To identify a crystal with a band gap of 1.36 eV (tolerance 0.20 eV) among 15 crystals of three elements, PBEsol0 calculations were run in VASP 6.6.1 for one candidate at a time. Before the properties were calculated, each structure had been relaxed at the PBE level.

Known values of the mean atomic mass for all candidates were as follows.

```
candidate         structure  mean atomic mass (u)
Sc5InN6                P2/m                 35.30
Pb4SeS3                Cmmm                125.49
PbTiO3                 P4mm                 60.61
Si2GeN4                  Pm                 26.40
SnC2O6                 C222                 26.53
Ga2SbAs               P-4m2                 84.03
La3LuO6                 R-3                 68.77
SrSnO3     cubic perovskite                 50.87
CaTiO3     cubic perovskite                 27.19
AlCuO2                 R-3m                 30.63
Cd4HgS5               I-4m2                 81.05
AlGa2N3               I-4m2                 34.74
Sc2I3Br3                P-6                 88.79
RbNiI3             P6_3/mmc                104.97
Y3TaO7                 Cmcm                 50.88
```

Earlier results for crystals of three elements showed that those with a higher mean atomic mass mostly had a smaller band gap. This guided the choice of candidates.

The search began with SnC2O6, which gave 4.72 eV. Since the value exceeded the target, the next candidate had a higher mean atomic mass. This was RbNiI3 (104.97 u), which gave 2.95 eV. As the last result was too high, the search moved to a higher mean atomic mass and took Pb4SeS3 (125.49 u), giving 1.47 eV. This crystal met the requirement, and the search ended after three runs.